# Protocol: the biaxial strain in the (001) plane needed for a target density of MnCd2Cu (P4/mmm)

I want to find the biaxial strain in the (001) plane at which MnCd2Cu (P4/mmm) has a density of 8.206 g/cm³, within 0.009 g/cm³. For this, I run MACE-MPA-0 calculations in MACE. My calculations are restricted to the settings -2.4, -1.2, 0, +1.2 and +2.4 %, so I cannot evaluate any value in between.

The first run, at 0 %, gives 8.292 g/cm³. The last run left the value too high. Given that stretching a crystal usually lowers its density, the next setting should be +2.4 %. With it I get 8.207 g/cm³. With this the target is met, and I close the search after two runs.